# Strain along [100] under uniaxial stress as a control parameter for the mean nearest-neighbour distance of MgZnCu (Imma)

The strain along [100] under uniaxial stress at which the mean nearest-neighbour distance of MgZnCu (Imma) equals 2.621 Å within 0.001 Å is sought. Calculations are carried out with PBEsol in VASP. The available settings are limited to 0, +1, +2 and +3 %, and no runs are possible at other values.

Starting at 0 %, the first result is 2.631 Å. The first run was made at the extreme setting of the range, and the value obtained there was too high. Only settings on one side remain, so +2 % is run next. It gives 2.624 Å. A straight line through the last two runs reaches the target at about +2.9 %. The nearest available setting, +3 %, is used next and gives 2.621 Å. This is within the tolerance around the target of 2.621 Å, and the search is ended after three runs.